Density of GaAgTeSe (Cc) as a function of biaxial strain in the (001) plane

At which biaxial strain in the (001) plane does the density of GaAgTeSe (Cc) come to 5.88 g/cm³, within a tolerance of 0.01 g/cm³? This is established through calculations with PBEsol using VASP 6.6.1. The set of permitted settings comprises -2.4, -1.2, 0, +1.2 and +2.4 % and nothing beyond these.

The search begins at +2.4 %, where the result is 5.84 g/cm³. It is known that stretching a crystal usually lowers its density. As the value at this stage is too low, the search proceeds to +1.2 %, which gives 5.88 g/cm³. The value falls within the accepted tolerance, which brings the search to an end after two runs.